The task: among 9 crystals of four elements, find a crystal with a band gap of 5.386 eV, within 0.100 eV. The unnamed code with PBEsol0 calculates one candidate after another. PBEsol provides the relaxed crystal structures that these calculations start from.

The following table shows the mean atomic mass, known in advance for every candidate.

| candidate | structure | mean atomic mass (u) |
|---|---|---|
| YScAl2O6 | I-42m | 28.38 |
| Ba2TiSnO6 | Fm-3m | 53.72 |
| ZrHf2TiO8 | I-4 | 52.01 |
| In4I2BrCl | Cm | 103.55 |
| HfTiPb2O6 | Fm-3m | 73.68 |
| ZrTi2Pb3O9 | P4/mmm | 63.50 |
| Sr2ZrPbO6 | Amm2 | 56.97 |
| Sr2HfTiO6 | Fm-3m | 49.76 |
| TaNbV2O10 | P1 | 38.27 |

To choose among the candidates, the search uses what earlier results show for crystals of four elements, namely that a higher mean atomic mass mostly comes with a smaller band gap.

The first candidate, ZrTi2Pb3O9, gives 3.560 eV. This is too low, so the next candidate has a lower mean atomic mass: TaNbV2O10, with 38.27 u. It gives 3.857 eV. Since the value is too low, we choose YScAl2O6, with a lower mean atomic mass of 28.38 u. The calculation gives 5.410 eV. YScAl2O6 meets the target with 5.410 eV, after three runs.